# Volume per atom of SiGe15 (Pm) as a function of strain along [010] under uniaxial stress

The question considered here is at which strain along [010] under uniaxial stress the volume per atom of SiGe15 (Pm) reaches 23.28 Å³, to within 0.03 Å³. It is answered by calculations with MACE-MPA-0 in MACE. The available settings are restricted to -4.5, -3, -1.5 and 0 %, and no intermediate values can be computed.

The search begins at -3 %, where the value obtained is 22.90 Å³. The next run uses 0 % and gives 23.27 Å³. This setting was chosen because the value so far was too low, and stretching a crystal usually gives it more volume. The result is thus close enough to the target, and the search is complete after two runs.